Selecting from crystals that contain palladium a crystal of given maximum atomic spin moment

This section follows a search among 10 crystals that contain palladium for a maximum atomic spin moment of 2.72 μB, within 0.08 μB, in which the candidates are calculated one at a time with PBEsol in GPAW 26.7.0. Previous calculations have already established the density of states near the Fermi level of the candidates, and these values are listed here.

| candidate | structure | DOS within 0.2 eV of the Fermi level (states/eV per atom) |
|---|---|---|
| FeCoNiPd | P2/m | 0.918 |
| MnFe6PdPt2 | P4mm | 0.887 |
| Co2Pd5Pt | P4/mmm | 1.495 |
| Co2PdGe | Heusler | 1.133 |
| NiAuPd2 | P3m1 | 1.354 |
| Ni2CuAgPd2 | Amm2 | 1.192 |
| FePdPt2 | P4/mmm | 1.104 |
| Co6PdRu | Pmm2 | 1.120 |
| Fe2NiPd | P3m1 | 0.963 |
| Co4PdPt2Ir | P2/m | 1.112 |

Earlier results for crystals that contain palladium show that those with a higher density of states near the Fermi level mostly have a smaller maximum atomic spin moment. This guides the choice among the candidates.

The first candidate is NiAuPd2, whose maximum atomic spin moment comes out as 0.81 μB. To raise the result, a crystal with a lower density of states near the Fermi level is chosen, namely Fe2NiPd at 0.963 states/eV per atom, and it yields 2.67 μB. That agrees with 2.72 μB within the tolerance, so this crystal is the one we were looking for.